We look for the strain along [001] under uniaxial stress that brings the uniaxial stress of HfTiSn2O6 (Amm2) to 2.6 GPa, allowing a deviation of 0.3 GPa. The runs are PET-MAD-S 1.6 calculations carried out in UPET. Here the available settings are -2.4, -1.2, +1.2 and +2.4 %, and results exist for no others.

We begin at -1.2 % and obtain -1.3 GPa.

As the value we have is too low, we use the fact that more stretching needs more tensile stress to decide where to go next. This points to +2.4 %, for which the calculation gives 2.4 GPa. Since this lies within the tolerance of the target value, we stop here, having made two runs in total.